### Solving for strain along [001] under uniaxial stress: the volume per atom of GaMo3 (Pm-3n)

At which strain along [001] under uniaxial stress does the volume per atom of GaMo3 (Pm-3n) reach 15.12 Å³, within 0.01 Å³? PET-OMat-S calculations in UPET answer this. The set of possible settings consists of -1.5, -0.75, 0, +0.75 and +1.5 % and nothing in between.

We start at 0 % and obtain 15.24 Å³. The current result is too high. We use the fact that stretching a crystal usually gives it more volume and choose -0.75 % as the next setting. This run gives 15.18 Å³. A straight line through the last two runs reaches the target at about -1.50 %. The nearest available setting, -1.5 %, gives 15.12 Å³. This matches the target 15.12 Å³ within the tolerance, so no further run is needed. The search uses three runs.